The aim is to find the strain along [110] under uniaxial stress that brings the minimum direct gap of YInN2 (P4/nmm) to 1.886 eV, to within 0.004 eV. Calculations use HSE06@PBE in GPAW 26.7.0. Structural relaxation was done separately, with PBE. Only the settings -1.6, -0.8, 0, +0.8 and +1.6 % are available for runs.

Starting at 0 %, the calculation yields 1.861 eV. That is too low, and one run does not show which way to go, so a second run follows at +1.6 %. It gives 1.884 eV. The target of 1.886 eV is thus met within the tolerance after two runs.